Selecting one of the crystals of space group P-6m2 that contain cobalt by its mean nearest-neighbour distance

This section searches 14 crystals of space group P-6m2 that contain cobalt for a mean nearest-neighbour distance of 2.479 Å, with a tolerance of 0.008 Å. The mean nearest-neighbour distance is calculated for each candidate in turn, with PBE in VASP 6.6.1. Already available for all candidates is the mean atomic mass, listed here:

\begin{tabular}{lr}
\hline
candidate & mean atomic mass (u) \\
\hline
Co3Cu & 60.1 \\
Zn5Co3Ru2 & 70.6 \\
Co3Ni2Cu3 & 60.6 \\
Co3Ir & 92.3 \\
TiTaCo6 & 72.8 \\
InCo4Ge & 70.5 \\
ScCo6AsP3 & 51.5 \\
AlCo2Ag & 63.2 \\
Co2PdIrGe2 & 93.6 \\
YCo4Si & 58.8 \\
Co3Pd & 70.8 \\
NbCo6W & 78.8 \\
Co2PI & 68.9 \\
Co5Pd3 & 76.7 \\
\hline
\end{tabular}

Earlier results for crystals of space group P-6m2 that contain cobalt show that those with a higher mean atomic mass mostly have a larger mean nearest-neighbour distance. This guides the choice of the next candidate.

The first candidate is Co5Pd3, with a mean nearest-neighbour distance of 2.524 Å. Too high, so InCo4Ge is tried next, with a lower mean atomic mass of 70.5 u. Its result is 2.428 Å. A linear estimate places the target at a mean atomic mass of about 73.8 u. The nearest candidate still available is TiTaCo6, with 72.8 u, and its result is 2.474 Å. That matches the target of 2.479 Å, and the search stops with this crystal.